We seek the biaxial strain in the (001) plane at which AlGaIn2P4 (P-4m2) has a minimum direct gap of 2.345 eV, to within 0.005 eV, and we use GLLB-SC in GPAW to find it. We take the crystal structures from relaxations carried out beforehand with r2SCAN. The calculations cover only the settings -1, -0.5, 0, +0.5 and +1 %.

A first calculation at 0 % returns 2.318 eV. This value is too low, and one run does not tell us which way to go, so we add a second run at -1 %. It gives 2.365 eV. A linear estimate from the last two runs places the target near -0.57 %. We run at -0.5 %, the closest available setting, and obtain 2.343 eV. This lies within the tolerance, and the search ends after three runs.